## Matching a target band gap within a set of crystals that contain oxygen

Which of 12 crystals that contain oxygen has a band gap of 1.163 eV, within 0.200 eV? Candidates are calculated one after another with BLYP, run in Quantum ESPRESSO. Prior to these calculations, all structures had been relaxed with PBEsol.

The mean atomic mass of each candidate is already known and is listed below.

<table>
<tr><th>candidate</th><th>mean atomic mass (u)</th></tr>
<tr><td>Ca3MgOF6 (Pmn2_1)</td><td>25.0</td></tr>
<tr><td>Ba2TaAlO6 (Fm-3m)</td><td>57.9</td></tr>
<tr><td>CdSnO3 (R-3)</td><td>55.8</td></tr>
<tr><td>ZnWO3 (R-3c)</td><td>59.4</td></tr>
<tr><td>CaZr2PbO6 (Pmm2)</td><td>52.6</td></tr>
<tr><td>CoNiSb2O6 (P4mm)</td><td>45.7</td></tr>
<tr><td>BaTaNb2O6 (Cm)</td><td>60.0</td></tr>
<tr><td>In2O3 (R-3c)</td><td>55.5</td></tr>
<tr><td>Sc2ZrPbO6 (P2_1/c)</td><td>48.4</td></tr>
<tr><td>SiGeN2O (Cc)</td><td>28.9</td></tr>
<tr><td>KLiTa2O6 (R32)</td><td>50.4</td></tr>
<tr><td>Sc2AlGa4InO12 (P1)</td><td>35.1</td></tr>
</table>

Earlier results for crystals that contain oxygen show that those with a higher mean atomic mass mostly have a smaller band gap. This was used to guide the choice.

1. For KLiTa2O6, taken first, the band gap is 2.675 eV.
2. Too high. Next comes BaTaNb2O6, whose mean atomic mass is higher (60.0 u). Result: 0.000 eV.
3. A straight line through the last two results puts the target at a mean atomic mass of about 55.8 u. Of those left, CdSnO3 comes nearest (55.8 u) and gives 1.153 eV.

With this, a crystal matching the target of 1.163 eV is identified. The search ends here.